The task: find, among 14 crystals of space group I4/mmm, one with a bulk modulus of 171.4 GPa, to within 9.0 GPa. Each candidate is calculated separately with PBEsol in VASP.

Each candidate's volume per atom has been calculated before. The values are listed below.

| candidate | volume per atom (Å³) |
|---|---|
| VNi3 | 10.76 |
| InPd3 | 15.66 |
| LuNi2Si2 | 14.11 |
| TiMo2 | 15.32 |
| CsRbIBr | 40.03 |
| Hf2N2O | 17.01 |
| Rb2MgF4 | 16.06 |
| CaNi2P2 | 13.83 |
| Na2HgO2 | 15.43 |
| K2Na2HCl3 | 25.34 |
| Cs5Sr2Sb3 | 46.76 |
| Sc3InN4 | 11.56 |
| Nb2Ru | 16.15 |
| Rb2HgO2 | 24.09 |

We use a trend from earlier results. In crystals of space group I4/mmm, the bulk modulus is mostly lower when the volume per atom is larger.

The first candidate is CsRbIBr. Its bulk modulus comes out at 14.5 GPa. This is too low. So the next crystal should have a smaller volume per atom. We take Rb2HgO2, with volume per atom 24.09 Å³. It gives 28.2 GPa. Below the target. Next candidate: VNi3, with a smaller volume per atom of 10.76 Å³. Result: 241.3 GPa. A straight line through the last two results puts the target at a volume per atom of about 15.13 Å³. Of the remaining candidates, TiMo2 comes nearest (15.32 Å³). It gives 210.4 GPa. From a straight line through the two most recent points, a volume per atom of about 21.08 Å³ is expected to meet the target. Among those left, Hf2N2O (17.01 Å³) is nearest, and its result is 170.5 GPa. This is the crystal we wanted. It took five runs.